Calculations with PBE in Quantum ESPRESSO are used to find the pressure at which the density of Sr2TiSnO6 (Fm-3m) matches 5.653 g/cm³, with a tolerance of 0.010 g/cm³. Runs were possible at 0, 1.5, 3, 4.5 and 6 GPa only, and the discussion below is confined to these settings.

The first calculation, at 6 GPa, gives 5.782 g/cm³.

At 3 GPa, the calculation gives 5.685 g/cm³. This setting was selected because the preceding value was too high and because pressure raises the density.

A straight line through the last two results reaches the target at about 2.0 GPa. The nearest available setting is 1.5 GPa, which gives 5.634 g/cm³.

No available setting reproduces the target of 5.653 g/cm³ within the tolerance. The target lies between the results for the neighbouring settings 1.5 GPa and 3 GPa, yet neither is sufficiently close. The nearer of the two is 1.5 GPa, with 5.634 g/cm³, and a linear interpolation between the two results reaches the target at approximately 2.1 GPa.